### Search over the biaxial strain in the (0001) plane for a target density of BP (wurtzite)

The question addressed here was at which biaxial strain in the (0001) plane the density of BP (wurtzite) would equal 2.98 g/cm³ to within 0.01 g/cm³. It was answered with SCAN calculations in VASP. The grid of settings comprised -1, -0.5, 0, +0.5 and +1 % only.

The initial setting was 0 %, giving 3.00 g/cm³. Because stretching a crystal usually lowers its density, and the result up to that point was too high, +1 % was chosen next. It gave 2.95 g/cm³. A straight line through the last two runs reached the target at about +0.40 %. The nearest available setting was +0.5 %, which gave 2.97 g/cm³. With this result inside the tolerance, the search ended.